### Finding a desired effective hole mass among crystals that contain antimony

The goal is an effective hole mass of 0.135 mₑ, within 0.030 mₑ. We test 10 crystals that contain antimony one by one, using r2SCAN in VASP. Earlier calculations provide the following values of band gap.

```
candidate       structure  band gap (eV)
Al2Ga2InSb5            Cm            0.8
Al2Ga2Sb3As           R3m            0.7
AlGa3In2Sb2As4         C2            0.3
Cs2AgSbCl6          Fm-3m            1.6
K3SbSe4               R3c            1.8
AgHgSbS3               Cc            1.4
Li6BiSb            P4/mmm            0.8
Li6SbAs            P4/nmm            1.4
AlIn4Sb5              R3m            0.3
AlGa4Sb5              R3m            0.5
```

This trend holds for crystals that contain antimony in earlier results: a larger band gap mostly means a larger effective hole mass. It guides the next choice. For Li6SbAs, the first candidate, the effective hole mass is 0.338 mₑ. Too high, so a crystal with a smaller band gap is tried: Al2Ga2InSb5, at 0.8 eV, which gives 0.120 mₑ. This is the crystal sought. In total, two runs were made.